# Crystals of space group Pna2_1 screened by formation energy

Out of 12 crystals of space group Pna2_1, one with a formation energy of −0.6054 eV/atom is sought, within 0.0700 eV/atom. Each candidate is calculated in turn with SevenNet-l3i5 in SevenNet 0.13.0.

The mean nearest-neighbour distance of each candidate is known from earlier calculations:

| candidate | mean nearest-neighbour distance (Å) |
|---|---|
| LiInS2 | 2.472 |
| MgGeP2 | 2.392 |
| MgGeN2 | 1.930 |
| ZnSnN2 | 2.075 |
| NaInS2 | 2.551 |
| CsAlSiO4 | 1.865 |
| MgSiN2 | 1.836 |
| InCuO2 | 1.890 |
| MgSiP2 | 2.327 |
| InAgS2 | 2.516 |
| MgSiAs2 | 2.442 |
| LiGaO2 | 1.901 |

The search relies on a trend seen in earlier results for crystals of space group Pna2_1. Those with a larger mean nearest-neighbour distance mostly have a higher formation energy. The first candidate is MgSiN2. Its formation energy comes out as −1.2118 eV/atom. That is too low, so the next candidate has a larger mean nearest-neighbour distance: ZnSnN2, with 2.075 Å. It gives −0.0026 eV/atom. Joining the last two results by a straight line suggests a mean nearest-neighbour distance of about 1.956 Å. MgGeN2, at 1.930 Å, is the nearest remaining candidate and gives −0.6205 eV/atom. This crystal is the one that was looked for, and the search ends after three runs.